Here the target is an elastic constant C33 of 82.66 GPa, within 3.00 GPa. There are 13 crystals that contain zinc to choose from. We work through them one at a time with Stillinger-Weber in LAMMPS. The table shows the mean nearest-neighbour distance for every candidate, taken from earlier calculations.

| candidate | structure | mean nearest-neighbour distance (Å) |
|---|---|---|
| Zn2CdHgTe4 | R3m | 2.69 |
| Zn2Cd3HgS6 | P3m1 | 2.43 |
| Zn2Hg2TeSe2S | R3m | 2.51 |
| Zn5Cd2Se7 | R3m | 2.47 |
| Zn2CdHgS4 | P3m1 | 2.39 |
| Zn6Te2SeS3 | P3m1 | 2.43 |
| Zn3Hg3Te5S | P3m1 | 2.63 |
| ZnCd2HgTe4 | P-4m2 | 2.75 |
| Zn5TeS4 | R3m | 2.37 |
| Zn4Hg2SeS5 | P3m1 | 2.39 |
| ZnCd2HgSe2S2 | R3m | 2.49 |
| Zn2HgTe3 | I-4m2 | 2.67 |
| Zn4Cd4SeS7 | P3m1 | 2.42 |

We use a rule from earlier results for crystals that contain zinc. A larger mean nearest-neighbour distance usually comes with a lower elastic constant C33. This guides the choice.

Our first choice is Zn4Cd4SeS7. The calculation gives 134.75 GPa. Too high. The next candidate should have a larger mean nearest-neighbour distance. We take Zn2HgTe3 (2.67 Å), which gives 66.25 GPa. A straight line through the last two results puts the target at a mean nearest-neighbour distance of about 2.61 Å. Of the candidates left, Zn3Hg3Te5S comes nearest, at 2.63 Å, and it gave 81.35 GPa. So this crystal is the one sought. We stop here.